Task: among 11 crystals that contain iodine, find one with a band gap of 2.1 eV ± 0.2 eV. Each candidate is calculated separately with PBEsol in the unnamed code. The volume per atom of each candidate is known from earlier calculations:

```
candidate,volume per atom (Å³)
KI (zinc blende),60.48
CaAgI (P4/nmm),27.53
CrI3 (BiI3 type),29.77
AgI (wurtzite),33.54
PbI2 (2H-MoS2 type),37.85
CuI (zinc blende),26.19
MgI (P4/nmm),33.36
CuI (P4/nmm),25.99
CuI (wurtzite),26.18
NaI (zinc blende),44.48
Rb2NaScI6 (Fm-3m),41.03
```

Earlier results for crystals that contain iodine show that those with a larger volume per atom mostly have a larger band gap. This guides the choice of candidates.

First run: CuI (wurtzite), giving 1.2 eV.

Since that is too low, MgI, with a larger volume per atom of 33.36 Å³, is next. Result: 0.0 eV.

With MgI the result moved the wrong way, which shows that the volume per atom does not account for everything. Since that is too low, Rb2NaScI6, with a larger volume per atom of 41.03 Å³, is next. Result: 2.2 eV.

It meets the target 2.1 eV, and the search ends with this crystal.